## Finding the pressure that gives BaAl2SnO6 (P4/mmm) the wanted lattice parameter c

At which pressure does the lattice parameter c of BaAl2SnO6 (P4/mmm) come to 7.37 Å, within 0.01 Å? We answer this with calculations using PET-OMat-S in UPET. The settings available for the runs were 0, 4, 8 and 12 GPa, and no others.

The search begins at 0 GPa, with a result of 7.48 Å. The value so far is too high. Since pressure usually shortens the lattice parameters, the next setting should lie on the side that corrects this, so we try 8 GPa, which gives 7.37 Å. That meets the target: at 8 GPa the value is 7.37 Å, after two runs in total.